Our aim is to find the biaxial strain in the (001) plane at which ZnGeN2 (P2_1/c) has a strain normal to the plane of -0.435 %, within 0.100 %. To this end we carry out a series of MACE-MPA-0 calculations in MACE 0.3.16. The calculations, however, can be carried out only at -1.5, -0.75, +0.75 and +1.5 %, so any answer has to come from among these settings.

The first run, at -0.75 %, gives 0.515 %. So far the result is too high. Physics tells us that a crystal that is stretched in a plane usually gets thinner across it, and following that hint we move to +0.75 %, where the value comes out at -0.501 %. This meets the target of -0.435 % within the tolerance, which brings the search to an end.